# Pressure as a route to a target mean nearest-neighbour distance in YH2F (P4/mmm)

Which pressure gives YH2F (P4/mmm) a mean nearest-neighbour distance of 2.08 Å, within 0.01 Å, is determined here by calculations with vdW-DF-C09 in SIESTA. Runs could be performed at 0, 1.5, 3 and 6 GPa and at no other settings.

To begin with, a run at 0 GPa gives 2.13 Å. The value so far was too high. Since pressure usually brings the atoms closer together, the next run moved to 1.5 GPa, which gave 2.10 Å.

The last two runs, joined by a straight line, point to about 2.5 GPa. The closest available setting, 3 GPa, gives 2.08 Å. That result is within the tolerance, and no further runs were needed.